**LiH (rock salt): finding the thickness of a film with (110) faces that gives a chosen band gap**

This section determines the thickness of a film with (110) faces at which LiH (rock salt) attains a band gap of 3.083 eV, with a tolerance of 0.001 eV. All runs use PBE+D4 in CP2K. Calculations can be run only at the settings 4.2, 7, 9.8 and 12.6 Å.

The first run, at 4.2 Å, gives 2.788 eV. The opening run sat at one end of the range of settings. Its value is too low. This leaves only the settings on one side. The search continues with 9.8 Å, which yields 3.080 eV. The target is still ahead. The next setting, 12.6 Å, gives 3.083 eV. The result falls within the tolerance around the target. The search is complete after three runs.